Selection of a crystal by maximum zone-centre phonon frequency without LO shift among crystals of three elements

Which of 12 crystals of three elements has a maximum zone-centre phonon frequency without LO shift of 560.80 cm⁻¹ within 20.00 cm⁻¹? Candidates are calculated one after the other with LDA in ABINIT 10.8.3.

Values of mean nearest-neighbour distance for each candidate, from earlier calculations, are listed below.

<table>
<tr><th>candidate</th><th>structure</th><th>mean nearest-neighbour distance (Å)</th></tr>
<tr><td>GaInP2</td><td>P-4m2</td><td>2.3943</td></tr>
<tr><td>LiBeSb</td><td>P4/nmm</td><td>2.5951</td></tr>
<tr><td>CaAuAs</td><td>half-Heusler</td><td>2.7744</td></tr>
<tr><td>NbFeBi</td><td>half-Heusler</td><td>2.5834</td></tr>
<tr><td>MgPdBi</td><td>half-Heusler</td><td>2.7591</td></tr>
<tr><td>LiBr2F</td><td>P4/mmm</td><td>2.3464</td></tr>
<tr><td>ZrMoN2</td><td>P-6m2</td><td>2.1657</td></tr>
<tr><td>CsBr2F</td><td>P4/mmm</td><td>2.4991</td></tr>
<tr><td>GaInN2</td><td>P-4m2</td><td>1.9941</td></tr>
<tr><td>CaAuSb</td><td>half-Heusler</td><td>2.8690</td></tr>
<tr><td>ZrHfN2</td><td>P-6m2</td><td>2.2365</td></tr>
<tr><td>PbSb2O6</td><td>P-31m</td><td>2.0540</td></tr>
</table>

Among crystals of three elements, a larger mean nearest-neighbour distance has mostly been found together with a lower maximum zone-centre phonon frequency without LO shift in earlier results. This trend is used to select candidates. For CaAuSb, the first candidate, the calculated maximum zone-centre phonon frequency without LO shift is 204.78 cm⁻¹. Below target. Next is LiBr2F, with a smaller mean nearest-neighbour distance (2.3464 Å). Result: 277.25 cm⁻¹. Too low. Moving to a smaller mean nearest-neighbour distance, the next run is GaInN2 (mean nearest-neighbour distance 1.9941 Å), with a result of 628.63 cm⁻¹. The linear estimate is a mean nearest-neighbour distance of about 2.0621 Å. Among the candidates not yet calculated, PbSb2O6 is closest with 2.0540 Å. It gives 642.10 cm⁻¹. For PbSb2O6, the value shifted in the wrong direction. The mean nearest-neighbour distance therefore does not determine the result alone, and further candidates are needed. Since the value is above the target, ZrMoN2 is chosen next for its larger mean nearest-neighbour distance of 2.1657 Å. It yields 559.57 cm⁻¹. The result matches the target, which identifies this crystal as the one sought and ends the search.